Finding the pressure that gives VCrSe4 (Imma) the wanted lattice parameter c

For VCrSe4 (Imma), we look for the pressure at which the lattice parameter c comes to 9.9973 Å, allowing 0.0100 Å either way. We use MACE-MPA-0 in MACE for each calculation. One practical point before we go on: calculations can be done only at 0, 0.5, 1 and 2 GPa.

Our first run is at 0.5 GPa. It gives 9.9728 Å. The value so far is too low. Since pressure usually shortens the lattice parameters, the next run uses 0 GPa, and it gives 10.0307 Å. So the search ends without a match. The target, 9.9973 Å, lies between the results of the neighbouring settings 0 GPa and 0.5 GPa, and neither is close enough. Of the two, 0.5 GPa comes closest with 9.9728 Å. If we join the two results with a straight line, it crosses the target at about 0.29 GPa.